We sought the pressure at which the minimum direct gap of GeC (wurtzite) reaches 2.919 eV, within 0.008 eV, using PBEsol calculations in GPAW. Runs can be carried out only at 0, 1.5, 3 and 4.5 GPa, with no intermediate settings.

We began at 0 GPa, which yields 2.864 eV.

With the first run placed at one end of the range of settings and its result too low, all remaining candidates lie on a single side. Among them, 1.5 GPa comes next, and it gives 2.919 eV. The value is within the tolerance, which ends the search.